## Finding the biaxial strain in the (001) plane that gives Ge2PNO (Cc) a set mean nearest-neighbour distance

At which biaxial strain in the (001) plane would the mean nearest-neighbour distance of Ge2PNO (Cc) come to 1.9290 Å, within 0.0010 Å? We answered this with PET-OMat-S runs in UPET. The available runs covered 0, +1.2, +2.4 and +3.6 % and no other settings.

We started at 0 %, which gave 1.9178 Å. Because stretching a crystal usually moves its atoms apart, and the value so far was too low, we moved to +2.4 %. It gave 1.9272 Å.

The change was in the right direction but too small, so we went on to +3.6 %, which gave 1.9320 Å. Between the neighbouring settings +2.4 % and +3.6 % the result passed the target of 1.9290 Å, but both values were outside the tolerance. We therefore recorded +2.4 %, whose value of 1.9272 Å was closest, and noted that a straight line between the two results reached the target at about +2.9 %.

All runs are collected in the following table in the order they were carried out.

| strain (%) | mean nearest-neighbour distance (Å) |
|---|---|
| 0 | 1.9178 |
| 2.4 | 1.9272 |
| 3.6 | 1.9320 |